The aim is to find the share of Ge replaced by Si at which the longitudinal speed of sound of TiCo6Ge6 (P6/mmm) reaches 6.5 km/s, within 0.1 km/s. This is determined with PET-OMat-S calculations in UPET 0.3.1. Runs are available at 33.3, 50, 83.3 and 100 % and at no intermediate or further settings.

The run at 83.3 % is the first and gives 7.5 km/s.
This is too high. Since one run does not show which direction to go, a second run is made at 100 %. It gives 7.8 km/s.
A linear estimate from the last two results gives about 28 %. The closest setting that can be used is 33.3 %, and it gives 6.5 km/s.
This is within the tolerance, so the search ends after three runs.